Runs with PBEsol in VASP 6.6.1 are used to find the shear strain between [001] and [100] at which Sr2HfTiO6 (Amm2) has an effective electron mass of 2.247 mₑ, to within 0.004 mₑ. Calculations are available only at the following settings: 0, +1.5, +3 and +4.5 %.

The first setting tried is 0 %, and the value there is 2.270 mₑ. The first run was made at a setting at one end of the range, and its value was too high, so only settings on one side remain. The next run therefore uses +3 %, which gives 2.225 mₑ.

A straight line through the last two runs reaches the target at about +1.5 %. The nearest available setting is +1.5 %, which gives 2.247 mₑ. The result agrees with the target of 2.247 mₑ within the tolerance, so the search stops here.